## Setting the maximum zone-centre phonon frequency without LO shift of ZrHf2Se6 (P-3m1) through the biaxial strain in the (0001) plane

Goal: the biaxial strain in the (0001) plane at which ZrHf2Se6 (P-3m1) has a maximum zone-centre phonon frequency without LO shift of 252 cm⁻¹, within 1 cm⁻¹. Calculations with SevenNet-0+D3(BJ) in SevenNet. Runs are possible only at -0.8, 0, +0.8 and +1.6 %.

The first setting, 0 %, gives 248 cm⁻¹. Too low. A second run at -0.8 % shows which way to go. It gives 253 cm⁻¹. The target of 252 cm⁻¹ is met within tolerance, so the search stops here.